The target is a band gap of 4.02 eV for La2ScInO6 (P2_1/c), with an accepted deviation of 0.01 eV. The required biaxial strain in the (001) plane is found from a series of PBEsol calculations in VASP 6.6.1. Runs are restricted to the settings -2.4, -1.2, 0, +1.2 and +2.4 %.

The initial setting is 0 %, for which the calculation gives 4.22 eV. As the value exceeds the target and the direction of change is not yet known, a further run at −1.2 % is carried out. It yields 4.28 eV. The value moved away from the target. The setting is therefore changed in the opposite direction, to +2.4 %, where 4.03 eV is obtained. With this result inside the tolerance, the search is complete after three runs.